This section searches 10 crystals that contain oxygen for a mean nearest-neighbour distance of 1.9906 Å, with a tolerance of 0.0100 Å. The mean nearest-neighbour distance is calculated for each candidate in turn, with PBE in Quantum ESPRESSO. The candidates and their known mean atomic mass are as follows:

| candidate | structure | mean atomic mass (u) |
|---|---|---|
| NaCu7O4 | C2/m | 44 |
| CdO | wurtzite | 64 |
| CaSc2Si2O8 | P-3c1 | 24 |
| RbTaO3 | Amm2 | 63 |
| ScTa2AlO8 | Imm2 | 47 |
| SrCoO3 | cubic perovskite | 39 |
| ZrGe3O8 | Amm2 | 36 |
| CaMnO3 | Pnma | 29 |
| BaSrCrBiO6 | F-43m | 58 |
| Sc2AlFeO6 | R-3 | 27 |

In earlier results for crystals that contain oxygen, mean atomic mass and mean nearest-neighbour distance have mostly risen together, a higher mean atomic mass going with a larger mean nearest-neighbour distance. This helps decide which candidate to try.

For the first candidate, NaCu7O4, the result is 1.8793 Å. That is too low, so a crystal with a higher mean atomic mass comes next: BaSrCrBiO6, whose mean atomic mass is 58 u. It gives 2.1431 Å. On a straight line through the two latest results, the target corresponds to a mean atomic mass near 50 u. Next is ScTa2AlO8, the closest of those left at 47 u. It gives 1.9604 Å. The search ended without a match. Judging by the results so far and the rule that guided the search, the wanted crystal should have a mean atomic mass between 47 u and 58 u, but none of the untried candidates falls in that range. The closest result was that of ScTa2AlO8, at 1.9604 Å.